The question is at which biaxial strain in the (100) plane the mean nearest-neighbour distance of B3PN2 (I-4m2) reaches 1.6741 Å, within 0.0020 Å. I answered it with AM05 calculations in VASP 6.6.1. For this one, runs can be done at -2, -1, 0, +1 and +2 % and nowhere in between.

The run at 0 % is the starting point, and it yields 1.6683 Å. At this point the result is too low. The physics helps here: stretching a crystal usually moves its atoms apart. So +2 % is the sensible next step, and it returns 1.6783 Å. Drawing a straight line through the last two points puts the target near +1.2 %. The closest setting I can use is +1 %, and it gives 1.6734 Å. That is within the tolerance, so the search stops here.